Wanted is the pressure at which the volume per atom of RbCl (rock salt) comes to 31.8 Å³, give or take 0.2 Å³. The answer comes from calculations with PBEsol in Quantum ESPRESSO 7.5. The available settings are limited to 0, 0.5, 1 and 2 GPa.

A first calculation at 1 GPa yields 33.2 Å³. So far the value is too high. It is known that pressure lowers the volume per atom. This points to 2 GPa as the next setting. The result is 31.8 Å³. This is within the tolerance of the target. The search ends with two runs in total.